Which of 12 films that contain iron had a maximum atomic spin moment of 2.38 μB, within 0.05 μB? To find out, we calculated the maximum atomic spin moment of one candidate at a time, using r2SCAN+rVV10 in VASP 6.6.1. Before these calculations, the crystal structures had been relaxed with PBEsol. The following table shows the density of states near the Fermi level for each candidate, taken from earlier calculations.

```
candidate       crystal structure                     film  DOS within 0.2 eV of the Fermi level (states/eV per atom)
FeCoB(110)                   Fmmm                    7.1 Å                                                      0.598
FeTe2(010)                      –   9 Å, Te at the surface                                                      0.351
FePdSi4(11-20)               R-3m                    3.8 Å                                                      0.428
LiFe6Ge4(0001)               R-3m                   19.1 Å                                                      0.458
FePd(10-10)             NiAs type                    4.6 Å                                                      0.807
CrFeRh2(110)                 Pmmm                    4.2 Å                                                      1.067
MnFe2Co2(001)                Immm                    6.1 Å                                                      0.974
Fe4Co(001)                 I4/mmm                   14.1 Å                                                      0.692
Fe3NiPt(001)                    –  13 Å, Pt at the surface                                                      0.602
FeSb2(010)                   Pnnm                   16.1 Å                                                      0.543
MnFeCoNi(110)                Pmm2                    4.0 Å                                                      0.702
Fe3Ni2(001)                     –  13 Å, Ni at the surface                                                      0.748
```

Among films that contain iron, a higher density of states near the Fermi level had mostly gone together with a larger maximum atomic spin moment in earlier results. This pattern helped us decide which candidate to try.

The first candidate was MnFe2Co2(001), and its maximum atomic spin moment came out as 3.05 μB.

This was too high, so next we chose a crystal with a lower density of states near the Fermi level: Fe3Ni2(001), whose density of states near the Fermi level is 0.748 states/eV per atom. It gave 2.88 μB.

The last value was too high, so we looked for a lower density of states near the Fermi level. With 0.543 states/eV per atom, FeSb2(010) fit, and it gave 2.41 μB.

This was the crystal we had been looking for, so the search stopped here.